### Search for a chosen effective hole mass among crystals that contain arsenic

Which of 13 crystals that contain arsenic has an effective hole mass of 0.073 mₑ, within 0.010 mₑ? The effective hole mass is calculated for one candidate at a time, with PBEsol in VASP. The following table shows the minimum direct gap for each candidate, taken from earlier calculations.

```
candidate	structure	minimum direct gap (eV)
Al5GaAs6	Cm	1.407
Al4GaAs3P2	I-4m2	1.427
CsRbAgAsCl6	F-43m	2.226
Al6Sb3As2P	Pm	0.501
ScGaAs2	P3m1	0.874
AlGa4SbAs4	I-4m2	0.336
Al5As4P	R3m	1.974
Al3In2As5	C2	0.949
Al6Sb2AsP3	Pm	0.579
Al5GaAs2P4	Cm	1.468
AlGa6As4P3	R3m	0.932
B3AsP2	Imm2	1.688
Ga3SbAsP	Cm	0.345
```

Among crystals that contain arsenic, a larger minimum direct gap mostly goes with a larger effective hole mass, according to earlier results. The search made use of this. The search starts with Al6Sb3As2P. The result is 0.223 mₑ. The result is too high. The next crystal, AlGa4SbAs4, has a smaller minimum direct gap of 0.336 eV. It yields 0.072 mₑ. This is the crystal that was looked for. No further crystals were checked.